This report covers a search among 8 crystals that contain iridium for a density of 12.55 g/cm³ within 0.20 g/cm³. Each candidate is calculated separately with PBE in VASP 6.6.1. The table below gives the mean atomic mass of every candidate, known in advance.

```
candidate    structure  mean atomic mass (u)
HfIr2WO8          Pmmm                  72.9
CoIrW3Mo3           R3                 136.3
ScNbIr6B         F-43m                 144.7
NiPtIr2Si4          Pm                  93.8
NiIrGe            Amm2                 107.8
TiPt2IrSi4          Pm                  92.8
Ni3Ir3Si2Ge        P-6                  97.9
Pt7IrSi6Ge2         Pm                 117.0
```

In earlier results for crystals that contain iridium, mean atomic masses and densities mostly moved in the same direction: a higher mean atomic mass, a higher density. This trend guides the selection here.

Run 1: HfIr2WO8, 10.41 g/cm³.

This is too low, so a crystal with a higher mean atomic mass is next: Ni3Ir3Si2Ge, with 97.9 u. It gives 12.68 g/cm³.

The search ends here with this crystal. Total: two runs.